Using VASP and r2SCAN+D3(BJ), a series of runs was performed on As (Cmce) to locate the number of layers at which its ionisation energy equals 4.52 eV within 0.02 eV. Runs can be carried out at 1, 2, 3 and 5 layers and at no other settings.

At 1 layer, the initial calculation yields 4.88 eV. The value from the first run, taken at an end of the range, was too high. Since the search cannot go further in that direction, it proceeds to 2 layers, where the value is 4.62 eV. Moving in the same direction, the search continues at 5 layers, as the previous step fell short. The result is 4.47 eV. The target lies between the results at 2 layers and 5 layers, so the next run is at 3 layers, which gives 4.53 eV. This meets the target: at 3 layers the value is 4.53 eV.

The table below lists each run described above, in the sequence in which it was performed.

```
layers  ionisation energy (eV)
1                         4.88
2                         4.62
5                         4.47
3                         4.53
```